Mean nearest-neighbour distance of Co5CuAg6 (P3m1) as a function of biaxial strain in the (10-10) plane

PBE calculations in VASP locate the biaxial strain in the (10-10) plane that gives Co5CuAg6 (P3m1) a mean nearest-neighbour distance of 2.58 Å, within 0.01 Å. The available runs cover -3.6, -2.4, -1.2 and 0 % and no settings in between.

The first run, at -1.2 %, gives 2.60 Å. The current result is too high, and stretching a crystal usually moves its atoms apart. The search therefore tries -3.6 % next and obtains 2.55 Å.

A straight line through the last two runs reaches the target at about -2.2 %. The nearest available setting is -2.4 %, which gives 2.58 Å. That meets the target of 2.58 Å within the tolerance, and the search stops.